### Screening films with (100) faces that contain fluorine for a given value of ionisation energy

Which of 12 films with (100) faces that contain fluorine has an ionisation energy of 7.5 eV, within 0.1 eV? The ionisation energy is calculated with PBE in VASP, one candidate at a time.

The following table lists the band gap of each candidate, taken from earlier calculations.

| candidate | crystal structure | film | band gap (eV) |
|---|---|---|---|
| Mg2HF3(100) | – | 9 Å, H at the surface | 4.43 |
| BaZnPF(100) | P4/nmm | 4.2 Å | 1.22 |
| BaCdSbF(100) | P4/nmm | 7.0 Å | 0.46 |
| BiF3(100) | Pnma | 9.8 Å | 4.44 |
| Cs2PdI2F4(100) | C2/m | 8.8 Å | 1.25 |
| Mg2ClF3(100) | – | 9 Å, Cl at the surface | 3.35 |
| Cd3Br4F2(100) | I4/mmm | 4.1 Å | 1.54 |
| BaSrF4(100) | Pmn2_1 | 6.0 Å | 5.86 |
| CaCdF4(100) | Pmmn | 3.9 Å | 4.05 |
| AlFeF5(100) | Immm | 3.6 Å | 0.58 |
| RbAlF4(100) | P4/mbm | 5.2 Å | 5.77 |
| MgZnF4(100) | Cmmm | 10.1 Å | 4.09 |

For films with (100) faces that contain fluorine, earlier results indicate that the band gap and the ionisation energy tend to rise together: a larger band gap mostly means a higher ionisation energy. The choice of candidates follows this. For the first candidate, Mg2ClF3(100), the calculated ionisation energy is 7.2 eV. This is below the target, and MgZnF4(100) is chosen next for its larger band gap of 4.09 eV. It yields 8.7 eV. According to a straight line through the last two results, a band gap of about 3.50 eV should meet the target. The closest of the remaining crystals is CaCdF4(100), with 4.05 eV, which gives 7.4 eV. This crystal is the one that was looked for, and the search ends after three runs.